Here is the question. At which share of As replaced by P does the mean nearest-neighbour distance of BAs (wurtzite) reach 1.9528 Å, within 0.0050 Å? We answer it with PET-OMAD-S calculations in UPET. Nothing between the listed points is computed. The available settings are 0, 25, 50, 75 and 100 %.

The first run is at 0 %. It gives 2.0655 Å. With the extreme setting yielding an excessive value in the first run, the remaining candidates all lie on a single side. The subsequent calculation at 25 % returns 2.0126 Å. Draw a straight line through the last two runs. It hits the target at about 53 %. The nearest setting we can use is 50 %, and it gives 1.9839 Å.

A linear estimate from the last two points puts the target near 77 %. We run at 75 %, the closest available setting. That gives 1.9657 Å. The last two runs define a straight line. That line reaches the target around 93 %. So we go to 100 %, which gives 1.9530 Å. This meets the target 1.9528 Å within the tolerance. No more runs are needed.